**Screening of crystals of the WC type for a target maximum zone-centre phonon frequency without LO shift**

I wanted to find out which of 11 crystals of the WC type had a maximum zone-centre phonon frequency without LO shift of 477.67 cm⁻¹, within 10.00 cm⁻¹. The candidates were calculated one at a time with PET-OMAD-S in UPET 0.3.1. The table below lists the bulk modulus of each candidate, taken from earlier calculations.

| candidate | bulk modulus (GPa) |
|---|---|
| NbN | 295.40 |
| WP | 244.18 |
| NbP | 175.50 |
| MoC | 323.64 |
| ZrTe | 99.66 |
| CuPt | 202.83 |
| MoP | 218.00 |
| ZrS | 140.79 |
| TaC | 270.98 |
| LiPt | 128.81 |
| ZrSe | 120.47 |

Earlier results showed a trend for crystals of the WC type: those with a higher bulk modulus mostly had a higher maximum zone-centre phonon frequency without LO shift. This guided which candidate was tried.

For the first candidate, MoP, the maximum zone-centre phonon frequency without LO shift was 401.24 cm⁻¹. Since the result was below the target, I moved to a higher bulk modulus and took TaC (270.98 GPa). This gave 479.88 cm⁻¹. This was the crystal that was being looked for, so the search ended.